**Selection among crystals that contain copper by formation energy**

Among 10 crystals that contain copper, one with a formation energy of −1.284 eV/atom, within 0.080 eV/atom, is sought. Calculations use r2SCAN in VASP 6.6.1, one candidate per run. Known mean nearest-neighbour distances of the candidates, from earlier calculations, are as follows.

| candidate | structure | mean nearest-neighbour distance (Å) |
|---|---|---|
| NbNiCu2 | F-43m | 2.5555 |
| In3CuAg2Sn2 | Pm | 2.7945 |
| NiCu2Ag3Bi2 | R3m | 2.7392 |
| CuSbF4 | R-3m | 2.2230 |
| Cu2HgGeTe4 | Aem2 | 2.5894 |
| Mg3CuO4 | Pm-3m | 2.0962 |
| LaCuPt4 | Cmmm | 2.6995 |
| Mg2AlCuS4 | I-42m | 2.3163 |
| Cu2HgPbS4 | I-42m | 2.3711 |
| CuAu2Bi | Heusler | 2.9353 |

Within crystals that contain copper, earlier results link a larger mean nearest-neighbour distance to a higher formation energy in most cases. The selection relies on this. Starting with Cu2HgPbS4, the calculated formation energy is −0.295 eV/atom. The last value is too high. Moving to a smaller mean nearest-neighbour distance, the next candidate is CuSbF4, with 2.2230 Å. It gives −1.834 eV/atom. By a linear estimate from the last two results, the target lies at a mean nearest-neighbour distance near 2.2759 Å. Mg2AlCuS4, at 2.3163 Å, is the closest remaining candidate and gives −1.307 eV/atom. This is the crystal sought, and the search ends.